For Ba2TaBiO6 (R-3), we look for the pressure that gives a lattice parameter a of 6.0661 Å (within 0.0060 Å). Calculations with PBEsol in SIESTA will tell us. The answer must come from the settings we can actually run. Those are 0, 3, 6, 9 and 12 GPa, and only those.

The first run is at 0 GPa. It gives 6.1017 Å. Physics tells us that pressure usually shortens the lattice parameters. The value is too high, so we step to 3 GPa. The result is 6.0647 Å. This is close enough to the target of 6.0661 Å. We stop here.